At which number of layers does the band gap of MoSeS (Pnma) come to 1.15 eV, within 0.03 eV? The question was answered with LDA calculations carried out in VASP 6.6.1. The calculations start from structures that had already been relaxed with r2SCAN+D3(BJ). Runs are available at 1, 2, 3 and 4 layers and at no other settings, which means the setting in question can only be one of these.

The initial run is made at 4 layers and gives 0.95 eV.

The first run sat at one end of the available settings, and its value came out too low. That left settings on one side only, so the search moved to 2 layers, which gave 1.16 eV.

The result is within the tolerance of the target, which concludes the search.